For HfAl (WC type), the task is to find the strain along [1-100] under uniaxial stress at which the density equals 8.881 g/cm³ to within 0.004 g/cm³. The runs below are PBEsol calculations done in GPAW 26.7.0. You may choose only among -2, -1, 0, +1 and +2 %, since no other settings can be run.

A first calculation at +1 % yields 8.910 g/cm³.

To correct a value that is too high, we use the fact that stretching a crystal usually lowers its density. This leads to +2 %, and the run gives 8.881 g/cm³. Since this is close enough to 8.881 g/cm³, the search is complete.